For NbSe2Br2 (C2/m), the biaxial strain in the (001) plane is sought at which the volume per atom equals 25.545 Å³, with a tolerance of 0.070 Å³. The values are obtained from calculations with PBE+D3(BJ) in the unnamed code. Only the settings 0, +1.2, +2.4 and +3.6 % are accessible to calculation.

A first calculation is carried out at +3.6 % and returns 26.468 Å³. The result so far is too high. The relation that stretching a crystal usually gives it more volume determines the side on which the search continues, and the calculation at +2.4 % yields 26.015 Å³. A straight line fitted to the last two values meets the target at approximately +1.2 %. The run at +1.2 %, the setting closest to this estimate, returns 25.568 Å³. This agrees with the target within the tolerance, so no further calculation is required.